### Finding a target longitudinal speed of sound among crystals of two elements

Among 12 crystals of two elements, one with a longitudinal speed of sound of 7.99 km/s ± 0.20 km/s is to be found. RPBE calculations in VASP are made for one candidate at a time.

The volume per atom of each candidate, known from earlier calculations, is listed in the table below.

| candidate | volume per atom (Å³) |
|---|---|
| AlN (rock salt) | 8.562 |
| TiRu (CsCl type) | 14.888 |
| WN2 (P-6m2) | 9.786 |
| AlP (zinc blende) | 21.234 |
| InP (zinc blende) | 27.220 |
| CrN (rock salt) | 9.247 |
| HfN (rock salt) | 11.854 |
| GaP (zinc blende) | 21.379 |
| RuAs2 (Pnnm) | 17.463 |
| NbP (I4_1md) | 16.333 |
| InSb (zinc blende) | 37.876 |
| TiN (rock salt) | 9.776 |

Among crystals of two elements, a larger volume per atom has mostly been found together with a lower longitudinal speed of sound in earlier results. The choice of the next candidate was guided by this.

First, NbP is tried, giving 7.12 km/s.

Since the value is too low, a smaller volume per atom is looked for. TiRu (14.888 Å³) is chosen and gives 6.43 km/s.

With TiRu, the result moved away from the target instead of toward it. The volume per atom is evidently not all that counts, and further candidates are tried. Since the value is too low, a smaller volume per atom is looked for. AlN (8.562 Å³) is chosen and gives 11.41 km/s.

The linear estimate from the last two results is a volume per atom of about 12.906 Å³. The remaining candidate nearest to that is HfN, at 11.854 Å³, and it gave 5.82 km/s.

Following a straight line through the last two results, a volume per atom of about 10.576 Å³ should fit. WN2, with 9.786 Å³, is the nearest remaining and gives 7.35 km/s.

Fitting a straight line to the last two results gives a volume per atom of about 8.921 Å³. So CrN is next, at 9.247 Å³. Its result is 7.80 km/s.

With this, the sought crystal is found, and no further candidates were calculated.